The goal is to find the biaxial strain in the (10-10) plane at which the minimum direct gap for KIO3 (R3m) comes to 2.155 eV, within 0.008 eV. I ran r2SCAN calculations in Quantum ESPRESSO 7.5 at several settings. The atomic positions and cells were relaxed with PBEsol first, and the calculations here were run on those structures. We can only run at -0.8, 0, +0.8 and +1.6 %, which means the closest match among those is the best we can report.

The first run, at +0.8 %, gives 2.104 eV. That falls short of the target. To find the direction, the second run is at 0 %, giving 2.056 eV. A straight-line fit to the last two runs points to about +1.65 %. The nearest setting is +1.6 %, with a result of 2.160 eV. That sits within the tolerance of the target, so no further runs are needed. Total: three runs.